Which of 13 crystals that contain tin has a volume per atom of 13.59 Å³, within 0.50 Å³? We calculate the volume per atom with PBE in VASP, one candidate at a time.

The mean atomic mass of every candidate is already known:

```json
[
  {"candidate": "YMn6GeSn5", "structure": "P-6m2", "mean atomic mass (u)": 83.4},
  {"candidate": "HfSnO4", "structure": "Cmmm", "mean atomic mass (u)": 60.2},
  {"candidate": "CaSnO2", "structure": "R3m", "mean atomic mass (u)": 47.7},
  {"candidate": "Si6GeSn2C7", "structure": "P3m1", "mean atomic mass (u)": 35.2},
  {"candidate": "CaSc2SnO6", "structure": "R-3", "mean atomic mass (u)": 34.5},
  {"candidate": "Ge3SnSe3S", "structure": "R3m", "mean atomic mass (u)": 75.7},
  {"candidate": "Si6Sn5C", "structure": "Cm", "mean atomic mass (u)": 64.5},
  {"candidate": "SmMn6Sn6", "structure": "P6/mmm", "mean atomic mass (u)": 91.7},
  {"candidate": "Sn2SeS", "structure": "R-3m", "mean atomic mass (u)": 87.1},
  {"candidate": "Mg2TiSnO6", "structure": "R3", "mean atomic mass (u)": 31.1},
  {"candidate": "In2Ag2Au3Sn2", "structure": "Imm2", "mean atomic mass (u)": 141.5},
  {"candidate": "Sn4TeSeS6", "structure": "R3m", "mean atomic mass (u)": 72.8},
  {"candidate": "Ge7Sn", "structure": "P-43m", "mean atomic mass (u)": 78.4}
]
```

In crystals that contain tin, a higher mean atomic mass usually comes with a larger volume per atom, according to earlier results. The search relies on this. The first candidate is Ge7Sn, with a volume per atom of 25.40 Å³. The result exceeds the target. We move to a lower mean atomic mass and pick CaSc2SnO6 (34.5 u), which gives 13.55 Å³. That is within the tolerance, so this crystal is the one sought. The search stops here.